Which strain along [100] under uniaxial stress brings the density of ThGeO4 (I4_1/amd) to 7.13 g/cm³? We accept results within 0.01 g/cm³. Each run is done with the unnamed plane-wave code at the r2SCAN level. Runs are only possible at -3, -2, -1 and 0 %.

The search begins at 0 %, with a result of 7.09 g/cm³.

So far the result is too low. From physics, stretching a crystal usually lowers its density. The next setting is chosen on the side this points to. -2 % gives 7.17 g/cm³.

A straight line through the last two runs reaches the target at about -1.0 %. The nearest available setting is -1 %, which gives 7.13 g/cm³.

That is close enough to 7.13 g/cm³. We stop after three runs.

All runs from this page are collected here. They appear in the order they were made.

```json
[
  {"strain (%)": 0, "density (g/cm³)": 7.09},
  {"strain (%)": -2, "density (g/cm³)": 7.17},
  {"strain (%)": -1, "density (g/cm³)": 7.13}
]
```